Setting the volume per atom of GeBiSb3Te7 (P3m1) by adjusting the biaxial strain in the (0001) plane

The target is a volume per atom of 30.97 Å³ for GeBiSb3Te7 (P3m1), with a tolerance of 0.05 Å³, and the setting to be varied is the biaxial strain in the (0001) plane. The calculations are done with rev-vdW-DF2 in VASP. Runs can be carried out only at -3.6, -2.4, -1.2 and 0 %, so the answer has to be found among these settings.

As a starting point, a run at 0 % yields 32.04 Å³. So far the value is too high. Since stretching a crystal usually gives it more volume, the next setting should lie on the side that corrects this, and −2.4 % was chosen. It gave 31.33 Å³.

Drawing a straight line through the last two runs places the target near −3.6 %. The closest setting that can be used is −3.6 %, and there the result is 30.98 Å³. This is close enough to the target to end the search, which took three runs in total.